The task is to find, among 15 crystals that contain nitrogen, one with a Young's modulus within 20 GPa of 320 GPa. Each candidate requires a separate PBEsol calculation in the unnamed plane-wave code. Earlier calculations give the following values of formation energy for the candidates.

```
candidate,formation energy (eV/atom)
TiTa2Nb2N5 (C2/m),-1.3133
HfTi4N4 (I4/m),-1.7717
Ti4AlSiN2 (P-6m2),-1.3350
Sc3AgN (Pm-3m),-0.9723
SiGeSn4N8 (Pm),-0.0180
TiTaNb2N4 (P4mm),-1.3414
Sc3NbN4 (Pm-3m),-1.9256
Sc4GaN5 (C2/m),-1.6509
TaV2N3 (R32),-1.3347
NbCrN2 (Fd-3m),-0.8226
ZrTiVN3 (P3m1),-1.6136
YScInN3 (I4mm),-1.1879
HfTi2C2N (I4mm),-1.2395
Ti4CN3 (Pmmm),-1.6980
BeAl2SiN4 (I-42m),-1.3576
```

The choice is guided by earlier results for crystals that contain nitrogen, in which a higher formation energy was mostly accompanied by a lower Young's modulus. The first run, on Ti4AlSiN2, yields 297 GPa. Too low. Next: BeAl2SiN4, with a lower formation energy (-1.3576 eV/atom). Result: 337 GPa. The tolerance is met, and this crystal is the one looked for. The search took two runs.